The question is which of 14 crystals of four elements has an effective hole mass of 1.98 mₑ, within 0.10 mₑ. We calculate the effective hole mass one candidate at a time, with PBE in VASP.

For each candidate the minimum direct gap is known from earlier calculations, and the values are as follows.

| candidate | structure | minimum direct gap (eV) |
|---|---|---|
| Na5Sb5P6H2 | Cm | 0.8 |
| Sc2AlInN4 | I-4m2 | 1.6 |
| CdSiCS | P3m1 | 0.7 |
| Li2TaOF5 | P3_1 | 4.8 |
| Cs2SnPbCl6 | P4/mmm | 1.5 |
| K2ZrZnO4 | F-43m | 2.1 |
| Sr2TiSnO6 | Fm-3m | 3.1 |
| La2ScInO6 | R3 | 4.1 |
| BaLiB3S6 | Cc | 2.9 |
| Ca6SbAsN2 | Fm-3m | 0.6 |
| GaB2PN2 | P3m1 | 1.1 |
| ScNbPb2O6 | Amm2 | 2.9 |
| BaTiAl2O6 | Imm2 | 2.1 |
| KTi2BiO6 | C2/m | 2.6 |

In earlier results for crystals of four elements, the minimum direct gap and the effective hole mass mostly rise together: a larger minimum direct gap tends to come with a larger effective hole mass. This informs which candidate we take.

For CdSiCS, the first candidate, the effective hole mass is 0.41 mₑ.

The value falls short, so we go to KTi2BiO6, whose minimum direct gap of 2.6 eV is larger. We obtain 0.70 mₑ.

Since the value is too low, we pick a candidate with a larger minimum direct gap. That is La2ScInO6, at 4.1 eV, which yields 1.94 mₑ.

That matches the target of 1.98 mₑ, so this crystal is the one sought.